## Screening of crystals of space group P3m1 for a target longitudinal speed of sound

Among 13 crystals of space group P3m1, the one with a longitudinal speed of sound of 4.1 km/s, within 0.1 km/s, is sought. The longitudinal speed of sound is calculated for one candidate at a time with PET-OMAD-S in UPET.

The following table lists the volume per atom of the candidates as determined in earlier calculations.

```
candidate   volume per atom (Å³)
GaInAsP3                    22.4
Si3Ge9Sn4                   25.0
MgBeCdS3                    20.3
Hf2TaC2N                    11.5
TaMoN                       12.5
Mg3Te2Se                    30.8
ZrTa3Nb4N8                  10.6
AlGa2Sb3                    28.7
Hg3SeS2                     26.5
TiAlCu                      14.3
TaWMoP3                     14.6
Cd2SeS                      26.4
Y3Sc2InP6                   20.5
```

Among crystals of space group P3m1, earlier results indicate that the longitudinal speed of sound is mostly lower where the volume per atom is larger. This trend was used in selecting candidates.

The calculation for Y3Sc2InP6, chosen as the first candidate, gives 5.8 km/s.

Since the value is too high, the search moves to a larger volume per atom. For Mg3Te2Se, with 30.8 Å³, 3.8 km/s is obtained.

Based on a straight line through the last two values, the target lies at a volume per atom of approximately 29.3 Å³. The closest candidate not yet calculated is AlGa2Sb3, at 28.7 Å³, and its result is 4.1 km/s.

This crystal is thus the one sought, and no further candidates were calculated. In total, three runs were made.